### Finding the biaxial strain in the (001) plane that gives HfSi2GeO8 (I-4m2) a chosen mean nearest-neighbour distance

At which biaxial strain in the (001) plane does the mean nearest-neighbour distance of HfSi2GeO8 (I-4m2) come to 1.7175 Å, within 0.0009 Å? We determine this with PBE in the unnamed plane-wave code. The available settings are -1.6, -0.8, 0, +0.8 and +1.6 %, and no others.

A first calculation at 0 % gives 1.7103 Å. So far the result is too low, and stretching a crystal usually moves its atoms apart. The search therefore continues with +0.8 % and obtains 1.7149 Å. The last two runs, joined by a straight line, point to about +1.25 %. At +1.6 %, the nearest available setting, the result is 1.7195 Å. The target of 1.7175 Å lies between the results for +0.8 % and +1.6 %, two neighbouring settings, but neither result falls within the tolerance. The closer of the two is +1.6 %, with 1.7195 Å. A straight line between both results reaches the target at about +1.25 %.